Which share of Ga replaced by Al gives GaIn3Se4 (P3m1) a band gap of 0.36 eV within 0.02 eV? Runs with PBE+D3(BJ) in GPAW answer this. Runs are possible only at 0, 33.3, 66.7 and 100 %.

At 33.3 % the value is 0.47 eV.
Too high, direction unknown from one run. Second run at 100 % gives 0.72 eV.
A straight line through the last two results points to about 4 %. The nearest setting, 0 %, gives 0.36 eV.
That matches 0.36 eV within tolerance, and the search stops here, after three runs.